For MnAlO3 (P-1), we want the biaxial strain in the (001) plane at which its in-plane stress equals 8.264 GPa within 0.900 GPa. Runs with PBE in VASP settle this. Only the settings -2.4, -1.2, +1.2 and +2.4 % were available for the calculations.

At +1.2 %, the first calculation gives 4.244 GPa.

The value so far is too low. Since more stretching needs more tensile stress, the next setting should lie on the side that corrects this, so we try +2.4 %, which gives 8.223 GPa.

With this result inside the tolerance, we can stop the search.